### Minimum direct gap of GaAlP2 (Cm) as a function of strain along [010] under uniaxial stress

This search seeks the strain along [010] under uniaxial stress at which the minimum direct gap of GaAlP2 (Cm) equals 1.341 eV within 0.010 eV, computed with PBEsol+D3(BJ) in VASP. The calculations use structures previously relaxed with r2SCAN. The accessible settings are restricted to -1.2, 0, +1.2 and +2.4 %.

At 0 %, the result is 1.586 eV. A second point is needed, as the value is too high and its trend unknown. At +2.4 %, it is 1.340 eV. This is within tolerance, and the search ends. Between the runs, interpolation gives about +2.39 % for exactly 1.341 eV.